The question for SiGe4Sn3 (P3m1) is which biaxial strain in the (0001) plane puts its density at 4.87 g/cm³, allowing 0.01 g/cm³ either way. We find out with PBE calculations in CP2K. Calculations were possible only at 0, +0.5, +1 and +1.5 %.

The first run, at 0 %, gives 4.94 g/cm³.

The value so far is too high. Since stretching a crystal usually lowers its density, the next setting should lie on the side that corrects this, so we try +1 %, which gives 4.87 g/cm³. With this result inside the tolerance, we can stop the search.